Which of 16 lead-doped crystals has a substitution energy of 6.872 eV, within 0.300 eV? To answer this, SevenNet-l3i5 calculations in SevenNet were run for one candidate at a time. Each candidate's distance to the site's neighbours, as obtained in earlier calculations, is given in the following table.

```
candidate	crystal structure	defect	mean distance to neighbours (Å)
GaFe	CsCl type	Pb-doped, cell of 32 atoms	2.67
AlIn5As6	Cm	Pb-doped, cell of 24 atoms	2.78
YBiO4	I4_1/amd	Pb-doped, cell of 24 atoms	2.40
NaBi2	cubic Laves	Pb-doped, cell of 24 atoms	3.28
Ag4Br3Cl	Pm-3m	Pb-doped, cell of 32 atoms	3.01
ScAlInN3	P3m1	Pb-doped, cell of 36 atoms	2.22
CrNiAs	P-62m	Pb-doped, cell of 27 atoms	2.57
V3Al	Pm-3n	Pb-doped, cell of 32 atoms	2.81
GaInCuAgSe4	I-4	Pb-doped, cell of 32 atoms	2.93
KLiTe	P4/nmm	Pb-doped, +1.5% biaxial strain in the (001) plane, cell of 24 atoms	3.15
AlF3	Cmcm	Pb-doped, cell of 24 atoms	2.31
Sr2SnS4	Ama2	Pb-doped, cell of 28 atoms	2.54
Nb3Sn	Pm-3n	Pb-doped, cell of 32 atoms	3.01
LaCuSeO	P4/nmm	Pb-doped, cell of 32 atoms	2.47
ScAlBi2O6	R-3	Pb-doped, cell of 40 atoms	2.65
Al4As3P	Pmm2	Pb-doped, cell of 32 atoms	2.75
```

Among lead-doped crystals, a larger distance to the site's neighbours had mostly gone with a lower substitution energy in earlier results. The search used this as a guide, within lead-doped crystals only. Candidate 1, Pb-doped Al4As3P, gave a substitution energy of 1.629 eV. Too low. A smaller distance to the site's neighbours was sought, and Pb-doped AlF3, at 2.31 Å, gave 6.965 eV. Pb-doped AlF3 met the target with 6.965 eV, after two runs.